My question here is simple: what pressure brings the volume per atom of KSnI3 (cubic perovskite) to 39.149 Å³, give or take 0.500 Å³? To find out, I ran PBEsol calculations in VASP. The settings available to me were limited to 0, 2, 4, 6 and 8 GPa.

I began with 6 GPa, which gives 37.433 Å³. So far the value was too low. It is well established that pressure lowers the volume per atom, so the next setting to try was 2 GPa, and it gave 42.080 Å³. Drawing a straight line through the last two results, I expect the target near 4.5 GPa. I ran the closest available setting, 4 GPa, and got 39.416 Å³. That result lies within the tolerance, so three runs were all it took.